## Finding the share of Te replaced by Se that gives MoTe2 (P6_3/mmc) the wanted lattice parameter a

For MoTe2 (P6_3/mmc), I look for the share of Te replaced by Se that brings the lattice parameter a to 3.364 Å, with a tolerance of 0.010 Å. Each run is a rev-vdW-DF2 calculation in Quantum ESPRESSO 7.5. For this question, I am limited to 0, 25, 50, 75 and 100 %.

At 100 % the calculation gives 3.302 Å. My first run used a setting at the end of the range, and its value came out too low. Only settings on one side remain, so I try 50 % next, which gives 3.425 Å. Fitting a straight line through the two latest runs, I estimate 75 %. At 75 %, the closest setting available, the value is 3.362 Å. The result is close enough to the target, so I end the search after three runs.